Task: find which of 10 crystals that contain yttrium has a maximum zone-centre phonon frequency without LO shift of 462.6 cm⁻¹, within 20.0 cm⁻¹. The maximum zone-centre phonon frequency without LO shift is calculated for one candidate at a time, with vdW-DF-cx in SIESTA.

Mean nearest-neighbour distance for each candidate, known from earlier calculations:

\begin{tabular}{lrr}
\hline
candidate & structure & mean nearest-neighbour distance (Å) \\
\hline
YPbPTe & P4/mmm & 3.0358 \\
LaYO3 & P3m1 & 2.3176 \\
YIn3 & Cu3Au type & 3.2444 \\
YBr & P-3m1 & 2.8982 \\
LiYAgP2 & Pmmm & 2.5410 \\
YAlO3 & P3m1 & 1.9922 \\
YI & P-3m1 & 3.1007 \\
Y2ScAlN4 & Cmmm & 2.2410 \\
YPb3 & Cu3Au type & 3.4211 \\
YHg & CsCl type & 3.1561 \\
\hline
\end{tabular}

For crystals that contain yttrium, earlier results show a trend: those with a larger mean nearest-neighbour distance mostly have a lower maximum zone-centre phonon frequency without LO shift. The search uses this.

1. Run 1 is YI. The maximum zone-centre phonon frequency without LO shift comes out at 205.2 cm⁻¹.
2. Too low, so we look for a smaller mean nearest-neighbour distance. LiYAgP2 has 2.5410 Å. It gives 457.3 cm⁻¹.

This crystal fits the target 462.6 cm⁻¹. The search ends here, after two runs.